## Finding the pressure at which MgZnO2 (Cm) reaches a given lattice parameter c

In this example, the pressure is sought at which the lattice parameter c of MgZnO2 (Cm) reaches 5.569 Å, within 0.003 Å. The question is answered by calculations with r2SCAN in VASP. For this question, the settings at which runs can be carried out are 0, 2, 4 and 6 GPa, and no others.

To begin with, a calculation is made at 0 GPa. It gives 5.616 Å. The result obtained so far is too high. This can be corrected by using the fact that pressure usually shortens the lattice parameters. On that basis 2 GPa is chosen, giving 5.592 Å. The next setting is found with a straight line through the last two runs, which meets the target at about 3.9 GPa. At 4 GPa, the nearest setting available, a value of 5.569 Å is obtained. The difference from the target, 5.569 Å, is now within the tolerance, so the search can be ended.